**Search over uniaxial strain along z for a wanted energy above the undeformed crystal of SiO2 (rutile)**

It was to be found at which uniaxial strain along z the energy above the undeformed crystal of SiO2 (rutile) comes to 9.8 meV/atom, within 0.7 meV/atom. For this, calculations were run with LDA in the unnamed plane-wave code. The settings at which runs are possible are limited to +0.6, +1.2, +1.8, +2.4 and +3 %.

At +1.2 %, the first run gave 2.5 meV/atom. It is known that the energy rises as the crystal is deformed further. With the current value too low, the search was therefore moved to +1.8 %, where 5.5 meV/atom was found.

The step brought the value closer, but not close enough, so +2.4 % was tried next, further in the same direction. It gave 9.7 meV/atom. This lies within the tolerance, and the search was stopped after three runs.